The task is to find the pressure that gives Zr2Ti4NbN7 (R-3m) a lattice parameter a of 3.0340 Å within 0.0020 Å. Each run is a PET-MAD-S 1.6 calculation in UPET. We can run the calculations at 0, 3, 6 and 12 GPa and at no other setting.

I started at 0 GPa, which gives 3.0836 Å.

So far the value is too high. The next setting follows from the fact that pressure usually shortens the lattice parameters, which points to 6 GPa. Its result is 3.0579 Å.

Drawing a straight line through the last two results gives roughly 11.6 GPa. The next run is at 12 GPa, the nearest available setting, and gives 3.0349 Å.

That is within the tolerance, so the search stops here.